The aim is to determine at which strain along [100] under uniaxial stress the density of ThGeSe (I4/mmm) reaches 8.76 g/cm³, within 0.01 g/cm³. This is addressed with calculations at the r2SCAN level in VASP 6.6.1. Calculations are available only at -2.4, -1.2, 0, +1.2 and +2.4 %.

Starting at -1.2 %, the calculation gives 8.81 g/cm³.
So far the result is too high. It is known that stretching a crystal usually lowers its density. The search therefore moves to 0 %, and the result there is 8.76 g/cm³.
This satisfies the tolerance. The search therefore ends, having required two runs in total.